Here we search for the shear strain between [100] and [010] that gives LaAlO3 (Imma) a static permittivity of 26.24, within 0.04, using PBEsol in VASP 6.6.1. Only the settings 0, +1.12, +2.25 and +3.38 % are available for runs.

A first run at +2.25 % gives 25.86. We are too low, and a single run says nothing about the direction. So we also run at +3.38 %, which gives 25.48. A linear estimate from the last two runs points to about +1.1 %, so we run at +1.12 %, the closest setting, and get 26.24. The result is within the tolerance, so no more runs are needed. The search took three runs.